TiSiO4 (P2): minimum direct gap against strain along [001] under uniaxial stress

The strain along [001] under uniaxial stress is sought at which TiSiO4 (P2) has a minimum direct gap of 4.274 eV, with a tolerance of 0.005 eV. Calculations with PBEsol+U in SIESTA decide the question. All calculations use structures previously relaxed with PBEsol. Runs can be performed at -3, -1.5, 0, +1.5 and +3 %, and at no other setting.

Run 1: at +3 %, result 4.220 eV. An extreme setting was used first and gave a value below the target. The search is thus confined to the settings on the opposite side, of which 0 % is taken next. It yields 4.291 eV.

The results at 0 % and +3 % lie on either side of the target. A run at +1.5 %, between them, gives 4.272 eV. The deviation from 4.274 eV is within the tolerance. The search is complete after three runs. An interpolation between the runs puts the setting that gives exactly 4.274 eV near +1.34 %.